**The ionisation energy of films with (001) faces that contain chlorine: a screening for a specified value**

The question is which of 12 films with (001) faces that contain chlorine has an ionisation energy of 6.0 eV, within 0.1 eV. The ionisation energy is calculated for one candidate at a time with r2SCAN in VASP. Earlier calculations provide the band gap for every candidate. These values are given in the following table.

```json
[
  {"candidate": "CsClO4(001)", "crystal structure": "F-43m", "film": "8.1 Å", "band gap (eV)": 6.415},
  {"candidate": "BaCl2(001)", "crystal structure": "Pnma", "film": "4.7 Å", "band gap (eV)": 6.362},
  {"candidate": "CdCl2(001)", "crystal structure": "Pnnm", "film": "5.8 Å", "band gap (eV)": 3.087},
  {"candidate": "NaCl(001)", "crystal structure": "rock salt", "film": "8.4 Å", "band gap (eV)": 5.941},
  {"candidate": "InCl(001)", "crystal structure": "Cmcm", "film": "9.0 Å", "band gap (eV)": 2.164},
  {"candidate": "Rb2CuBr2Cl2(001)", "crystal structure": "Cmce", "film": "7.1 Å", "band gap (eV)": 1.056},
  {"candidate": "AgCl(001)", "crystal structure": "rock salt", "film": "5.5 Å", "band gap (eV)": 1.875},
  {"candidate": "TlCl(001)", "crystal structure": "rock salt", "film": "15.8 Å", "band gap (eV)": 2.873},
  {"candidate": "CsAgCl2(001)", "crystal structure": "Cmcm", "film": "8.3 Å", "band gap (eV)": 3.291},
  {"candidate": "Na2AgCl3(001)", "crystal structure": "–", "film": "8 Å, Na at the surface", "band gap (eV)": 2.554},
  {"candidate": "CsCl(001)", "crystal structure": "rock salt", "film": "14.2 Å", "band gap (eV)": 5.356},
  {"candidate": "CaCl2(001)", "crystal structure": "Pnnm", "film": "10.3 Å", "band gap (eV)": 5.731}
]
```

In earlier results for films with (001) faces that contain chlorine, the ionisation energies and band gaps mostly rise together: a larger band gap goes with a higher ionisation energy. The search draws on this. The first crystal taken up is Na2AgCl3(001), and its ionisation energy is found to be 5.1 eV. This is below the target, so a crystal with a larger band gap is taken next. The choice is CsAgCl2(001), whose band gap is 3.291 eV, and it gives 5.6 eV. Because the result lies below the target, the choice falls on a crystal with a larger band gap, namely CaCl2(001) (5.731 eV). The calculated value is 7.1 eV. This is above the target, so a crystal with a smaller band gap is taken next. The choice is CsCl(001), whose band gap is 5.356 eV, and it gives 6.1 eV. The result matches the target of 6.0 eV within the tolerance, so this crystal is the one sought, found after four runs.